### Search over pressure for a chosen density in In5AsP4 (I-4)

Question: at which pressure does the density of In5AsP4 (I-4) reach 5.21 g/cm³, within 0.02 g/cm³? Answered by calculations with PBE in GPAW. Runs can be set up at 0, 2, 4 and 6 GPa. Intermediate settings are not possible.

First run at 0 GPa: 4.78 g/cm³. With the value too low, 2 GPa is taken next, since pressure raises the density. Obtained: 4.93 g/cm³.

A straight line through the last two runs reaches the target at about 5.7 GPa. Nearest available setting 6 GPa: 5.20 g/cm³. The target was 5.21 g/cm³, and this result is within tolerance. Done.